The aim here is to find the strain along [1-100] under uniaxial stress at which Al4C3 (R-3m) has a minimum direct gap of 1.79 eV, to within 0.01 eV. The runs were done with PBEsol in SIESTA 5.4.2. Bear in mind that we can only look at -4.5, -3, -1.5 and 0 %, since those are the settings for which runs can be done here.

A first calculation at 0 % yields 1.89 eV. The first run sat at one end of the available settings and its value came out too high. That leaves only the settings on one side, so the next run uses -1.5 %, which gives 1.85 eV. The change went the right way but too little. Pushing on to -3 % gives 1.79 eV. That is close enough to the target of 1.79 eV, and the search ends.